This search looked for a band gap of 3.524 eV, within 0.100 eV, among 8 crystals that contain aluminium. The band gap was computed candidate by candidate with RPBE in SIESTA. Before these calculations, the structures were relaxed with PBEsol.

For all candidates, the mean atomic mass was known beforehand:

| candidate | structure | mean atomic mass (u) |
|---|---|---|
| La2ScAlO6 | P4/mbm | 44.6 |
| Sc3Al2GaN6 | C2/m | 28.5 |
| AlGaPt | R-3m | 97.3 |
| MnAl4NiIr2 | Cmmm | 75.7 |
| Al2CuAu | P2_1/m | 78.6 |
| AlGaO3 | R32 | 28.9 |
| NbAl2 | P6_222 | 49.0 |
| Al5In2As7 | I-4m2 | 63.5 |

The search drew on earlier results for crystals that contain aluminium, in which a higher mean atomic mass mostly coincided with a smaller band gap. For AlGaPt, the first candidate, the result was 0.000 eV. Since the value fell short of the target, La2ScAlO6 was chosen for its lower mean atomic mass of 44.6 u. Its result was 3.585 eV. This crystal met the target, so the search stopped here.